Screening crystals of four elements for a chosen mean nearest-neighbour distance

The task: among 12 crystals of four elements, find one with a mean nearest-neighbour distance of 2.2618 Å, give or take 0.0300 Å. Each candidate is calculated separately with r2SCAN, using VASP. For every candidate the mean atomic mass is already known. Here it is:

```
candidate           mean atomic mass (u)
BaSrHf2O6 (P4/mmm)                    68
LaSc6InN8 (C2/m)                      40
Sr6BiPN2 (Fm-3m)                      79
MgAl4PbO8 (F-43m)                     33
BaCaHf2O6 (Fm-3m)                     63
ScCdCuO3 (P3m1)                       45
AlGa3SbP3 (Pmm2)                      56
ScGa2InO6 (R3)                        40
Zr2TaC2N (I4/mmm)                     67
Zr4HfCN4 (R3m)                        61
GaIn3As3N (Pmm2)                      82
Al2GaInSb4 (P1)                       91
```

For crystals of four elements, earlier results show the mean atomic mass and the mean nearest-neighbour distance mostly rising together, so a higher mean atomic mass suggests a larger mean nearest-neighbour distance. That guides our choice.

Our first calculation is for BaCaHf2O6, and it gives a mean nearest-neighbour distance of 2.2298 Å.

This is too low, so a crystal with a higher mean atomic mass is chosen next: Zr2TaC2N, with a mean atomic mass of 67 u. It gives 2.2367 Å.

So this crystal is the one we were looking for.